**Target estimated Vickers hardness: candidates among crystals of two elements**

Using SIESTA with vdW-DF-cx, we calculate the estimated Vickers hardness of 10 crystals of two elements one by one until one comes to 4.21 GPa, within 1.00 GPa.

Earlier calculations give the mean nearest-neighbour distance of each candidate:

```
candidate           mean nearest-neighbour distance (Å)
GaN (wurtzite)                                     1.96
AlN (wurtzite)                                     1.90
InP (zinc blende)                                  2.57
Si3Ge (P-4m2)                                      2.39
InAs (zinc blende)                                 2.66
SiC (zinc blende)                                  1.90
BN (wurtzite)                                      1.57
SiC (wurtzite)                                     1.90
SiC (P6_3mc)                                       1.90
Si3Sn (P-4m2)                                      2.46
```

Candidates are chosen using a trend seen in earlier results for crystals of two elements. Those with a larger mean nearest-neighbour distance mostly show a lower estimated Vickers hardness.

The calculation for BN, the first candidate, yields an estimated Vickers hardness of 57.87 GPa.

Since the value is above the target, we turn to InAs, with a larger mean nearest-neighbour distance of 2.66 Å. It returns 3.81 GPa.

That meets the target of 4.21 GPa within the tolerance. The search ends here, after two runs.